### Locating a crystal with a set mean nearest-neighbour distance among crystals of space group I-4m2

Calculations with PET-OMat-S in UPET 0.3.1 are made for one candidate at a time to find which of 14 crystals of space group I-4m2 has a mean nearest-neighbour distance of 2.56 Å to within 0.04 Å. Values of mean atomic mass, available for all candidates, are given in the following table.

| candidate | mean atomic mass (u) |
|---|---|
| AlGa2In2Sb5 | 100.49 |
| Hg3SeS2 | 124.14 |
| CaGaCuP2 | 47.06 |
| Al2InB5N8 | 20.93 |
| Si3Ge5Sn2 | 68.48 |
| HfPtRuSi2 | 106.16 |
| MnNiSb | 78.46 |
| Ga5SbAs2P2 | 68.22 |
| FeNiB2 | 34.04 |
| Si6GeC7 | 23.23 |
| GePb | 139.91 |
| AlIn2Sb2As | 95.84 |
| GaCu4AsO8 | 37.63 |
| ScGeSbSe4 | 79.32 |

Among crystals of space group I-4m2, a higher mean atomic mass has mostly gone with a larger mean nearest-neighbour distance in earlier results, and the search uses this to choose the next candidate.

Ga5SbAs2P2 is calculated first and gives 2.47 Å.

Below target. The next candidate, MnNiSb, has a higher mean atomic mass of 78.46 u and returns 2.56 Å.

This crystal meets the target, and no further candidates need to be checked.